**Finding the biaxial strain in the (001) plane that gives SrTe (rock salt) a target band gap**

Using Quantum ESPRESSO 7.5 at the PBEsol level, we search for the biaxial strain in the (001) plane that brings the band gap of SrTe (rock salt) to 1.642 eV within 0.010 eV. Runs are available at -1.5, 0, +1.5 and +3 % and at no intermediate values.

We start at 0 % and obtain 1.537 eV. Below target after one run, the search continues at +1.5 %, with a result of 1.592 eV. Next comes +3 %, the setting closest to the linear estimate of about +2.9 %. It gives 1.647 eV. Since this matches the target of 1.642 eV within the tolerance, no further runs are needed.